The target is an effective electron mass of 1.23 mₑ, with a tolerance of 0.05 mₑ. We compute candidates from 8 crystals that contain hafnium one after the other, using PBE in VASP. The following table gives the band gap of the candidates, as obtained in earlier calculations.

```
candidate,band gap (eV)
Zr2HfGeO8 (I-4),4.13
Hf2SiSnO8 (P2),3.58
HfSi5N8 (I-4),3.36
Hf3Ge3N8 (Imm2),0.80
ZrHfGe2O8 (Pmmm),0.95
HfSn3F10 (Pmmm),2.22
ZrHfPb2O6 (P4mm),2.24
ZrHfTi2N4O2 (P1),1.70
```

Among crystals that contain hafnium, a larger band gap mostly goes with a larger effective electron mass, according to earlier results. We use this to pick the next candidate.

Candidate one is ZrHfGe2O8, which yields 0.25 mₑ. Too low. Next comes HfSi5N8, with a larger band gap of 3.36 eV. We obtain 0.46 mₑ. The result lies below the target. We move to a larger band gap and choose Zr2HfGeO8 (4.13 eV), which yields 1.25 mₑ. That is within the tolerance, so the search has found its crystal.